The task here is to find the biaxial strain in the (010) plane at which Cd4P6ICl (C2) has a strain normal to the plane of -1.94 %, allowing 0.20 % either way. The calculations use CHGNet 0.3.0 in the chgnet package. For this question, I am limited to -1.6, -0.8, +0.8 and +1.6 %.

The first run, at +0.8 %, gives -0.96 %.

My result is too high at this point. Since a crystal that is stretched in a plane usually gets thinner across it, the next setting should be +1.6 %. It gives -2.05 %.

That is close enough to the target of -1.94 %, and I stop after two runs.